## Memo: biaxial strain in the (001) plane needed to reach a target minimum direct gap for YAl4GaN6 (Cm)

Target: a minimum direct gap of 2.758 eV for YAl4GaN6 (Cm), within 0.010 eV. The setting varied is biaxial strain in the (001) plane, and the minimum direct gap is calculated with PBE using VASP. Runs are available only at -0.5, 0, +0.5 and +1 %.

First, at 0 %: 2.897 eV. A second point is needed to find the direction, as the value is too high. At +0.5 % it is 2.831 eV. The next setting comes from a straight line through the last two runs, which hits the target at roughly +1.05 %. Nearest available is +1 %, with 2.760 eV. The result meets the target (2.758 eV) within tolerance. Search complete.